Search over pressure for a target lattice parameter a of Ti3Al (P6_3/mmc)

Calculations (PET-OMAD-S, UPET) are used to find at which pressure the lattice parameter a of Ti3Al (P6_3/mmc) equals 5.661 Å, to within 0.004 Å. Calculations can be carried out at 0, 1.5, 3 and 4.5 GPa and at no other settings.

The search begins at 3 GPa, which gives 5.634 Å. Result so far: too low. It is known that pressure usually shortens the lattice parameters. Accordingly, 1.5 GPa was run next and gave 5.660 Å. The result lies within the tolerance of the target, so the search was ended after two runs.